Among 9 crystals of space group P1, a crystal with a mean nearest-neighbour distance of 2.50 Å, within 0.03 Å, is sought. Each mean nearest-neighbour distance comes from a PET-OMAD-S calculation in UPET 0.3.1, done one candidate after another.

The table lists the mean atomic mass of each candidate, which is already known.

| candidate | mean atomic mass (u) |
|---|---|
| Sc3Al2InN6 | 32.31 |
| MgZn3Si4N8 | 27.80 |
| Te4Se5 | 100.58 |
| Zn4Si2GeSnN8 | 38.82 |
| In4B2As5P | 73.87 |
| LiZnPTeSe3 | 66.83 |
| Si5Ge3 | 44.79 |
| GePbBi2Te5 | 148.42 |
| Si4SnC | 40.51 |

Earlier results for crystals of space group P1 show that those with a higher mean atomic mass mostly have a larger mean nearest-neighbour distance, and this guides the choice. Sc3Al2InN6 is the first candidate. Its mean nearest-neighbour distance is 2.10 Å. Too low. Next comes In4B2As5P, whose mean atomic mass is higher at 73.87 u, and it gives 2.24 Å. Te4Se5 follows, as its mean atomic mass of 100.58 u is higher and the last result was too low. The result is 2.62 Å. The search ends without a match. Based on the results so far and the rule guiding the search, the wanted crystal should have a mean atomic mass between 73.87 u and 100.58 u, but none of the untried candidates falls in that range. The closest result was that of Te4Se5, at 2.62 Å.